The mean nearest-neighbour distance of AlN (wurtzite) depends on the shear strain between [1-100] and [11-20], and the task is to find the setting at which it equals 1.8964 Å within 0.0004 Å. All calculations use PET-OMat-S in UPET. It should be kept in mind that the runs are restricted to the settings 0, +1.5, +3 and +4.5 %.

The search begins at 0 %, where the result is 1.9019 Å. The search began at one of the two extreme settings, and the value obtained there was too high. This leaves only the settings on a single side as options, and +1.5 % was run next. It gave 1.8989 Å. A straight line through the last two results reaches the target at about +2.8 %. The nearest available setting is +3 %, which gives 1.8961 Å. With this result the target of 1.8964 Å is met within the tolerance, and the search ends.